**Setting the band gap of SiO2 (P3_221) by adjusting the biaxial strain in the (10-10) plane**

Question: at which biaxial strain in the (10-10) plane does the band gap of SiO2 (P3_221) reach 7.442 eV, within 0.010 eV? Calculations with HSE06@PBE in GPAW answer it. The geometries used here were relaxed with PBE beforehand. The only available settings are -1.2, 0, +1.2 and +2.4 %.

Starting at −1.2 % gives 7.490 eV. Because the first run already sits at the end of the available range and its result is too high, the search continues on the one remaining side with +1.2 %, which yields 7.370 eV. A straight line through the two latest runs hits the target at about −0.2 %. At 0 %, the nearest available setting, the result is 7.443 eV. This meets the target of 7.442 eV within tolerance, and no further runs are needed.